Searching among single layers for a chosen electron affinity

We look for a crystal with an electron affinity of 2.79 eV, within 0.07 eV, among 10 single layers. Each candidate is calculated separately with revTPSS, using VASP. The calculations start from structures that had previously been relaxed with PBEsol. Previous calculations supply the band gap of all candidates, as shown in the table below.

| candidate | band gap (eV) |
|---|---|
| As2Se3 | 1.55 |
| BiSbTeSe2 | 0.96 |
| Ge4Te2SeS | 0.88 |
| Al4P3N | 1.49 |
| AlN | 3.15 |
| As2Se2S | 1.70 |
| BiAsTeSe2 | 0.75 |
| AgBr | 1.96 |
| CrSnTe3 | 0.22 |
| SnSe | 0.84 |

Among single layers, a larger band gap has mostly gone together with a smaller electron affinity in earlier results, and the search uses this as a guide. Starting with BiAsTeSe2, we obtain 4.82 eV. The value is above the target. The next candidate therefore has a larger band gap: AlN, at 3.15 eV, gives 2.22 eV. As the result falls short of the target, we turn to a crystal with a smaller band gap, namely AgBr (1.96 eV), which yields 4.44 eV. In total the search used three runs. By the results obtained and the rule that steered the choice of candidates, the crystal being sought should have a band gap somewhere between 1.96 eV and 3.15 eV. Since none of the remaining candidates lies in this range, the search ends without finding one. Among the results, AlN came closest with 2.22 eV.